### GaInAs2 (P3m1): density as a function of share of In replaced by Al

Calculations with PBEsol, performed in GPAW 26.7.0, were used to establish at which share of In replaced by Al the density of GaInAs2 (P3m1) came to 5.1 g/cm³ within a tolerance of 0.1 g/cm³. Only the settings 0, 33.3, 66.7 and 100 % were accessible to the calculations.

The search began at 66.7 %, where the result was 4.8 g/cm³.
The value was below the target. To establish the direction of change, a second run was made at 0 %, and it gave 5.4 g/cm³.
Drawing a straight line through the two most recent results gave an estimate of about 33 %. At 33.3 %, the nearest setting available, the value was 5.2 g/cm³.
This value satisfied the tolerance set for the target, and the search finished after three runs in total.